We search 15 crystals of space group I-42m for one with a lattice parameter a of 5.80 Å, within 0.05 Å. Each candidate is calculated in turn with PET-MAD-S 1.6+D3(BJ) in UPET 0.3.1. We already know the mean atomic mass of all candidates. It is listed here.

| candidate | mean atomic mass (u) |
|---|---|
| NiSi3P4 | 33.4 |
| Zr3TiO8 | 37.5 |
| Cu2HgSiS4 | 60.5 |
| Be2GaCuS4 | 34.9 |
| GaCd2AuS4 | 77.5 |
| SrCaTi2O6 | 31.9 |
| CdAg2GeTe4 | 113.9 |
| HfZnCu2S4 | 62.4 |
| Ga4Bi2SbP | 106.2 |
| Al2GaBN4 | 23.8 |
| CdAg2SiTe4 | 108.3 |
| Na3PS4 | 28.5 |
| CdCu2SiSe4 | 72.9 |
| Li2GaInS4 | 40.8 |
| CaLi2SiO4 | 18.3 |

Earlier work on crystals of space group I-42m shows that their lattice parameters a mostly grow with their mean atomic masses, so the mean atomic mass of a candidate is a fair guide to its lattice parameter a. Our first choice is Al2GaBN4, with a result of 4.22 Å. The result is below the target. Next is CdAg2GeTe4, with a higher mean atomic mass of 113.9 u, which gives 6.30 Å. We need a lower value, so we choose GaCd2AuS4 with its lower mean atomic mass of 77.5 u. It gives 5.77 Å. The search ends here, since this crystal is the one sought.